## Finding the pressure that gives Sc2GeTe3Se (Imm2) the lattice parameter b I want

The aim is to locate the pressure for which the lattice parameter b of Sc2GeTe3Se (Imm2) comes to 5.77 Å within 0.01 Å, using PBE in VASP 6.6.1. The choice is restricted to 0, 0.5, 1 and 1.5 GPa, since those are the only settings at which runs can be made.

The first run, at 0 GPa, gives 5.83 Å.

At this point the result is too high. We know that pressure usually shortens the lattice parameters, so the search moves to 1 GPa, and that run gives 5.79 Å.

A linear estimate from the last two results points to roughly 1.50 GPa. Running at 1.5 GPa, the nearest setting to that, gives 5.77 Å.

That meets the target within the tolerance, so we can stop here.